Tuning the density of Ga6SbN5 (Cm) by biaxial strain in the (001) plane

To see at which biaxial strain in the (001) plane Ga6SbN5 (Cm) attains a density of 5.97 g/cm³, within 0.02 g/cm³, we run a sequence of calculations with LDA in VASP 6.6.1. It is worth stating the constraint explicitly: the only settings available for runs are 0, +1, +2 and +3 %.

A first run at 0 % yields 6.34 g/cm³. The value so far is too high. Since stretching a crystal usually lowers its density, the next setting should lie on the side this indicates, and so we take +2 %, which gives 6.16 g/cm³. That moved toward the target without reaching it. The next run is further on, at +3 %, and gives 5.97 g/cm³. This is within the tolerance, and the search is complete after three runs.